The task is to identify, from 9 zinc vacancies, a crystal whose defect formation energy equals 2.470 eV within 0.090 eV. I proceed candidate by candidate, calculating the defect formation energy with PET-MAD-S 1.6+D3(BJ) in UPET 0.3.1. For each candidate I already have the outward shift of the neighbours from previous calculations, which the following table lists.

| candidate | crystal structure | defect | mean outward shift of neighbours (Å) |
|---|---|---|---|
| MgZn6Te7 | R3m | Zn vacancy (site 5 of 6), cell of 41 atoms | -0.148 |
| ZnCd2HgS4 | P3m1 | Zn vacancy, cell of 31 atoms | -0.028 |
| ZnHgSeS | P3m1 | Zn vacancy (next to 3 S and 1 Se), cell of 31 atoms | -0.032 |
| Zn6SeS5 | P3m1 | Zn vacancy (site 6 of 6), cell of 35 atoms | -0.045 |
| Zn2SiGeAs4 | I-4 | Zn vacancy (site 1 of 2), cell of 39 atoms | -0.228 |
| NaScZn4As4 | P2/m | Zn vacancy (7-fold site), cell of 29 atoms | -0.110 |
| ZnCdTe2 | Cm | Zn vacancy (site 1 of 2), cell of 31 atoms | -0.173 |
| Zn2BeTeS2 | Imm2 | Zn vacancy (next to 4 S), cell of 29 atoms | -0.057 |
| ZnTe | Imm2 | Zn vacancy, −3% biaxial strain in the (110) plane, cell of 31 atoms | -0.198 |

Among zinc vacancies, a larger outward shift of the neighbours has mostly gone together with a higher defect formation energy in earlier results, and I let this guide my choice.

The first candidate is the Zn vacancy in ZnCd2HgS4, with a defect formation energy of 4.062 eV.

As the value is too high, I went on to the Zn vacancy in MgZn6Te7, whose outward shift of the neighbours of -0.148 Å is smaller. The calculation gives 2.525 eV.

The search is over: this is the crystal that meets the target of 2.470 eV.